Among 8 crystals of space group P222, we look for a band gap of 1.6 eV with a tolerance of 0.1 eV. The band gap of each candidate is calculated with PBEsol in GPAW, one at a time.

Each candidate's formation energy is known from earlier calculations. The values are:

| candidate | formation energy (eV/atom) |
|---|---|
| Mg5Cd3Se8 | -0.9687 |
| AlGa2InSb4 | 0.0091 |
| AlInAu2Sb4 | 0.0381 |
| HfTiNbGeO8 | -2.7228 |
| ZrHfTiGeO8 | -2.9814 |
| AlInB2Sb4 | 0.5638 |
| Mg5Cd3Te8 | -0.6522 |
| Mg5Cd3S8 | -1.1299 |

To decide which candidate to try, we use what is known about crystals of space group P222. Earlier results show that those with a higher formation energy mostly have a smaller band gap.

We start with AlGa2InSb4, which gives 0.0 eV. Too low. Following the rule of thumb, we pick Mg5Cd3S8, with a lower formation energy of -1.1299 eV/atom. The result is 2.3 eV. Linear estimate from the last two results: formation energy about -0.7832 eV/atom. The nearest remaining candidate, Mg5Cd3Te8 at -0.6522 eV/atom, gives 1.6 eV. This crystal meets the target of 1.6 eV within the tolerance. The search ends here, after three runs.